### Tuning the band gap of VCu3Se4 (P-43m) by share of Se replaced by S

The aim is to find the share of Se replaced by S at which VCu3Se4 (P-43m) has a band gap of 1.03 eV to within 0.01 eV. Each run is an optB88-vdW calculation in SIESTA. No settings other than 0, 25, 50, 75 and 100 % can be run.

At 0 %, the first calculation yields 0.82 eV. Since the first run, at the extreme setting, came out too low, the search can only move in one direction. 25 % comes next and gives 0.83 eV.

The change was in the right direction but too small, so the next run is at 50 %. It gives 0.87 eV. The last step went the right way but not far enough. Going further, to 100 %, gives 1.03 eV. The tolerance is met, and the search concludes.